Among 12 crystals that contain calcium, the task is to identify a crystal whose shear modulus equals 78.29 GPa within 3.00 GPa. Each candidate in turn is calculated with PBEsol in the unnamed plane-wave code. The formation energy of each candidate, known from earlier calculations, is listed in the table below.

| candidate | structure | formation energy (eV/atom) |
|---|---|---|
| CaMgSe2 | C2/m | -1.530 |
| CaCr2O4 | I4_1/amd | -2.284 |
| BaCaAlRuO6 | F-43m | -2.342 |
| CaWS4 | I4_1/a | -0.901 |
| Ca2Mg4Te3S3 | C2/m | -1.321 |
| Ca6SeS5 | P-62m | -2.101 |
| Ca3GeN | Pm-3m | -0.802 |
| Ca2Mg4Te5S | C2/m | -1.150 |
| Ca3TaO4 | Pm-3m | -2.448 |
| Ca3MnO4 | P4/mmm | -2.554 |
| CaCdSn2P4 | I-4 | -0.243 |
| Ca4In4Sb3As | R3m | -0.571 |

Earlier results for crystals that contain calcium indicate that a higher formation energy mostly goes together with a lower shear modulus. The choice of candidates was based on this.

Starting with CaCr2O4, the calculated shear modulus is 44.41 GPa. This is too low, so a crystal with a lower formation energy is tried next: Ca3MnO4, whose formation energy is -2.554 eV/atom. It gives 76.52 GPa. With this result the search is complete: this crystal is the one that was looked for, and it took two runs to find it.